Zr2SiGe (Pmmm): finding the share of Zr replaced by Ta for a given mean nearest-neighbour distance

Question: at which share of Zr replaced by Ta does the mean nearest-neighbour distance of Zr2SiGe (Pmmm) reach 2.69 Å, within 0.01 Å? Calculations with PBE in VASP 6.6.1 answer it. The calculations can be done at 0, 25, 50, 75 and 100 % and at no other setting.

The first run is at 75 %. It gives 2.65 Å. This is too low. One run does not show the direction. A second run at 25 % gives 2.72 Å. Draw a straight line through the last two results. It meets the target at roughly 46 %. Next run: 50 %, giving 2.69 Å. The result is close enough to the target 2.69 Å. No further run is needed.